Among 13 crystals that contain cadmium, one with a minimum optical phonon frequency of 74 cm⁻¹, within 2 cm⁻¹, is sought. Calculations use PET-OMAD-S in UPET, one candidate per run.

The table lists the volume per atom of every candidate, taken from earlier calculations.

```
candidate,structure,volume per atom (Å³)
CdHg4S5,R3m,25.20
Ca2CdSb,Amm2,28.81
ZnCd3HgTe5,R3m,33.05
Zn2CdTeS2,P3m1,23.91
BaCd2Sb2,P-3m1,31.42
Al2CdPd,Heusler,16.13
MgCd2Se2S,Imm2,26.19
MgCdW2O6,Pmn2_1,10.78
Be3CdSe2S2,P3m1,17.96
CdRuBiP,R3m,21.09
MgCdGe2O6,R3,10.54
Li4Al2CdPd,R3m,15.06
NaCdP,P6_3mc,25.02
```

Earlier results for crystals that contain cadmium show that those with a larger volume per atom mostly have a lower minimum optical phonon frequency. This guides the choice of the next candidate. First run: ZnCd3HgTe5, giving 18 cm⁻¹. Be3CdSe2S2 follows, chosen for its smaller volume per atom of 17.96 Å³. Result: 49 cm⁻¹. To raise the value, MgCdW2O6 (volume per atom 10.78 Å³, so smaller) is tried: 73 cm⁻¹. This is close enough to 74 cm⁻¹. The crystal sought has been found after three runs.